# Tuning the volume per atom of Zr (hcp) by biaxial strain in the (0001) plane

To pin down the biaxial strain in the (0001) plane at which Zr (hcp) had a volume per atom of 23.318 Å³, within 0.060 Å³, a series of r2SCAN runs was made in the unnamed plane-wave code. Only a fixed set of settings was available for the simulations: -1, 0, +1 and +2 %.

A first calculation at 0 % yielded 23.505 Å³. With the current value too high, the search drew on a basic fact: stretching a crystal usually gives it more volume. Following it, the next run was made at −1 % and gave 23.217 Å³. No setting hit the mark. The neighbours −1 % and 0 % bracketed 23.318 Å³, yet both missed by more than the tolerance allowed. Of the two, −1 % came closest, with 23.217 Å³, and a straight line through both results crossed the target near −0.6 %.